**Screening single layers for a chosen value of electron affinity**

Among 11 single layers, I searched for one with an electron affinity of 3.392 eV, to within 0.040 eV, calculating candidates one by one with HSE06+D3(BJ) in VASP 6.6.1. Before these calculations I relaxed the structures with PBE+D3(BJ). For reference, here is the band gap of every candidate from earlier calculations.

```
candidate  band gap (eV)
As2Se3              1.23
GaSe                2.95
Bi2S3               1.76
InS                 2.84
GaS                 3.36
BiSb3Te6            1.12
Sb2Te2Se            0.99
Sb2Te3              1.02
MgI2                4.60
InTe                2.35
Bi3SbTe6            1.34
```

In earlier results for single layers, the band gap and the electron affinity mostly move in opposite directions, with a larger band gap usually meaning a smaller electron affinity. This guides my choice.

1. My first calculation is for As2Se3. The result is 4.418 eV.
2. Too high, so I move to a larger band gap and pick GaSe (2.95 eV). The result is 3.394 eV.

The result is close enough to 3.392 eV, which makes this the crystal I was after.